## Screening of crystals of space group Fd-3m that contain oxygen for a target mean nearest-neighbour distance

This section searches 8 crystals of space group Fd-3m that contain oxygen for a mean nearest-neighbour distance of 2.023 Å, within 0.020 Å. Calculations are done individually with CP2K, using LDA. For all candidates the mean atomic mass is available in advance:

\begin{tabular}{lr}
\hline
candidate & mean atomic mass (u) \\
\hline
Bi2O3 & 93.19 \\
Sb2O3 & 58.30 \\
Ni3O4 & 34.30 \\
RbGaO2 & 46.80 \\
Zr2CO & 52.61 \\
GeO2 & 34.88 \\
TiO2 & 26.62 \\
La2Ti2O7 & 44.14 \\
\hline
\end{tabular}

In earlier results for crystals of space group Fd-3m that contain oxygen, mean atomic mass and mean nearest-neighbour distance mostly increase together. Candidates are chosen accordingly.

The first candidate is GeO2. Its mean nearest-neighbour distance comes out as 1.692 Å. Too low. Moving to a higher mean atomic mass, the next run is Sb2O3 (mean atomic mass 58.30 u), with a result of 2.017 Å. The result matches the target, which identifies this crystal as the one sought and ends the search.